### Volume per atom of Al2BN3 (P3m1) as a function of pressure

This section records a search for the pressure at which the volume per atom of Al2BN3 (P3m1) equals 8.75 Å³ to within 0.02 Å³. All runs used PBEsol in VASP 6.6.1. I can only run the calculation at the following settings: 0, 3, 6, 9 and 12 GPa.

My first run was at 9 GPa, and the result is 8.66 Å³.

So far the value is too low. Since pressure lowers the volume per atom, I moved to 6 GPa, which gives 8.76 Å³. The result meets the target of 8.75 Å³ within the tolerance, so the search ends after two runs.